The study seeks the share of Cu replaced by Ag at which CuPSe (Pnma) has a lattice parameter c of 5.574 Å, within 0.030 Å. We run r2SCAN in VASP 6.6.1 to find it. Runs are available at 0, 25, 50, 75 and 100 % and at no other setting.

The search begins at 75 %, which gives 5.852 Å.

Too high so far. Lacking a direction from a single run, we calculate at 50 % and obtain 5.745 Å.

The last two runs define a straight line that hits the target at about 10 %. We calculate at the nearest available setting, 0 %, which gives 5.411 Å.

From the last two runs, a linear estimate puts the target at about 24 %. The run at 25 %, the nearest available setting, returns 5.556 Å.

That meets the target of 5.574 Å within the tolerance, and the search stops after four runs.